# Protocol: the share of Se replaced by S needed for a target lattice parameter a of In2CdSe4 (I-4)

Aim: the share of Se replaced by S that brings the lattice parameter a of In2CdSe4 (I-4) to 5.803 Å, within 0.010 Å. Method: MACE-MPA-0+D3(BJ) in MACE 0.3.16. I can run the calculations only at the following settings: 0, 25, 50, 75 and 100 %.

Run 1 is at 75 %. It gives 5.685 Å. Too low so far. Since a single point does not tell me the direction, I run at 25 % as well and obtain 5.806 Å. This is within the tolerance, so I stop here. Interpolated between the runs, the value of exactly 5.803 Å lies at about 26.2 %.